A screen of crystals of space group Cmc2_1 that contain phosphorus by bulk modulus

Which of 9 crystals of space group Cmc2_1 that contain phosphorus has a bulk modulus of 62.7 GPa, within 4.0 GPa? This is answered by calculating the bulk modulus of one candidate at a time, with PET-OMat-S in UPET 0.3.1. The following table collects the mean nearest-neighbour distance of the candidates, as found in earlier calculations.

| candidate | mean nearest-neighbour distance (Å) |
|---|---|
| GaIn2P3 | 2.45 |
| Sr2ZnAsP | 2.74 |
| Al3AsP2 | 2.40 |
| Al2InP3 | 2.41 |
| B3P2N | 1.72 |
| Ba2PbP2 | 2.95 |
| Al3PN2 | 1.99 |
| Al3As2P | 2.42 |
| Al3P2N | 2.08 |

Among crystals of space group Cmc2_1 that contain phosphorus, earlier results suggest that the bulk modulus mostly falls as the mean nearest-neighbour distance rises. The search uses this to choose the next candidate.

The search begins with Al3PN2, which gives 141.7 GPa.

That is above the target. The next candidate therefore has a larger mean nearest-neighbour distance: GaIn2P3, at 2.45 Å, which gives 63.5 GPa.

This crystal meets the target of 62.7 GPa, which ends the search.